In this example, runs with PBEsol in the unnamed plane-wave code are made at different settings of pressure until the lattice parameter a of Ti2AlN (P6_3/mmc) lies within 0.0040 Å of 2.9035 Å. The admissible settings are 0, 5, 10 and 15 GPa, and no values between them are computed.

The search starts at 0 GPa. The result there is 2.9648 Å.

Result so far: too high. Physical basis for the next step: pressure usually shortens the lattice parameters. Next setting: 5 GPa, giving 2.9371 Å.

The last two results, joined by a straight line, meet the target at about 11.1 GPa. At 10 GPa, the available setting closest to this, the result is 2.9121 Å.

The change was in the right direction but too small. Going on to 15 GPa gives 2.8896 Å.

Neither 10 GPa nor 15 GPa gives a result within the tolerance, although these neighbouring settings bracket the target of 2.9035 Å. Of the two, 10 GPa is closer, with 2.9121 Å. Interpolating linearly between them gives about 11.9 GPa for the target.